## Target film height for TiSnSe4 (single layer) and the biaxial strain in its plane that yields it

Target: a film height of 3.152 Å for TiSnSe4 (single layer), within 0.005 Å. The biaxial strain in its plane is varied. Runs use PBE in CP2K 2026.2. Runs are available only at -1.6, -0.8, 0, +0.8 and +1.6 %.

Starting at 0 % gives 3.178 Å.

The value is above the target. With one run the direction is not known, so the second run is at +0.8 %. Result: 3.152 Å. This meets the target of 3.152 Å. No further runs.